Screening crystals of space group Amm2 that contain nitrogen by minimum direct gap

This search covers 11 crystals of space group Amm2 that contain nitrogen. The target is a minimum direct gap of 2.97 eV, within 0.10 eV. We run GLLB-SC in GPAW 26.7.0 for one candidate at a time. The structures used here come from an earlier relaxation with rev-vdW-DF2, which is another method. Each candidate has a known mean atomic mass. You find it in the following table.

```
candidate,mean atomic mass (u)
ScB7N8,14.5
MoSiN2F4,28.5
AlB2N3,15.1
InB7N8,18.9
AlBN2,16.5
MoSiBr4N2,59.0
HgPI2N,99.9
InB2N3,29.7
MoSiH4N2,19.5
ScB2N3,18.1
MoSiN2Cl4,36.7
```

We use a trend from earlier results. In crystals of space group Amm2 that contain nitrogen, a higher mean atomic mass usually comes with a smaller minimum direct gap.

For InB2N3, the first candidate, the minimum direct gap is 0.94 eV.

The result is too low. Next comes a crystal with a lower mean atomic mass. We take ScB7N8 (14.5 u) and get 4.15 eV.

From the last two points, a straight line suggests a mean atomic mass near 20.1 u. We take MoSiH4N2, which has 19.5 u. The result is 2.99 eV.

This matches the target of 2.97 eV. The search ends here.